Search for the pressure that brings the band gap of AlGa5As4P2 (R3) to 1.069 eV, within 0.010 eV. The values are calculated with PBEsol in Quantum ESPRESSO. Runs can be made only at 0, 2, 4 and 6 GPa. Settings in between cannot be run.

At 0 GPa, the first run gives 0.815 eV. The first run used a setting at one end of the range. Its result was too low. Only settings on one side remain. The next run uses 4 GPa and gives 1.003 eV.

From the last two runs, a straight line puts the target at about 5.4 GPa. At 6 GPa the value is 1.075 eV. The tolerance is met. The search stops here.

The runs described so far are listed below in order.

```
pressure (GPa)  band gap (eV)
0                       0.815
4                       1.003
6                       1.075
```